# Screening crystals that contain lanthanum for a chosen density

The task: find which of 11 crystals that contain lanthanum reaches a density of 6.276 g/cm³, within 0.200 g/cm³, calculating one candidate at a time with PBEsol in CP2K. For all candidates the mean atomic mass is known beforehand:

```
candidate,structure,mean atomic mass (u)
LaYAl2O6,R32,38
LaYO3,P3m1,55
La2Se3,P-3m1,103
LaNi2,cubic Laves,85
LaCu2BiSe2O2,P4mm,83
LaTi2CuO6,P4/mmm,39
LaGa2,P6/mmm,93
LaNbO4,C2/c,49
LaAgSO,I-4m2,74
LaHg,CsCl type,170
LaPt5,P6/mmm,186
```

Earlier results for crystals that contain lanthanum show that those with a higher mean atomic mass mostly have a higher density. This guides the choice.

The search starts with LaTi2CuO6: 5.697 g/cm³.

That is too low, so a crystal with a higher mean atomic mass comes next: LaNbO4, with 49 u. It gives 5.955 g/cm³.

The last two results, joined by a straight line, suggest a mean atomic mass of about 61 u. Among the rest, LaYO3 (55 u) is nearest. It gives 6.174 g/cm³.

The search therefore ends here with the crystal sought.